The search covers 11 crystals of space group Cmmm, of which one with a formation energy of 0.1977 eV/atom, to within 0.0400 eV/atom, is required. Each candidate is calculated individually with optB86b-vdW in VASP. Previous calculations supply the following values of the mean nearest-neighbour distance for the candidates.

```
candidate  mean nearest-neighbour distance (Å)
HfTiSi2                                 2.6367
ZrHf2N                                  2.2295
GaIn3                                   3.0845
HfTiC2                                  2.1857
AlGa                                    2.7953
LaNiCu4                                 2.5638
Mg3ZnO4                                 2.1075
Hf2TaN                                  2.1951
AlGe                                    2.8462
HfTiGe2                                 2.6544
V5Ir                                    2.5400
```

Earlier results for crystals of space group Cmmm show that those with a larger mean nearest-neighbour distance mostly have a higher formation energy, and this guides the choice of candidates.

The first candidate is LaNiCu4, for which the formation energy comes out as -0.2013 eV/atom.

Since the value falls short of the target, the next candidate should have a larger mean nearest-neighbour distance. The choice falls on HfTiGe2 (2.6544 Å), which gives -0.4964 eV/atom.

The result for HfTiGe2 has moved away from the target, contrary to the rule of thumb, which indicates that the mean nearest-neighbour distance is not the only factor involved. The search nonetheless continues. To raise the result, the search moves to a larger mean nearest-neighbour distance, selecting AlGe (2.8462 Å). The value obtained is 0.1782 eV/atom.

With this value, the crystal meets the target of 0.1977 eV/atom and the search is complete after three runs.